Search over biaxial strain in the (0001) plane for a wanted band gap in AlGa2InO6 (R3)

Goal: the biaxial strain in the (0001) plane at which AlGa2InO6 (R3) has a band gap of 2.341 eV, within 0.010 eV. Calculations with PBE+D3 in GPAW. Relaxation of the structures was done earlier, with PBE. Runs are possible only at -0.5, 0, +0.5 and +1 %.

The first setting, 0 %, gives 2.375 eV. The value is above target. One run does not show which way to go, so -0.5 % is tried next, giving 2.440 eV.

The last step moved away from the target, so +0.5 %, on the other side, is tried. It gives 2.305 eV. No match. The target of 2.341 eV sits between the results for the adjacent settings 0 % and +0.5 %, both outside tolerance. 0 % is closest with 2.375 eV. A straight line between the two results meets the target at roughly +0.24 %.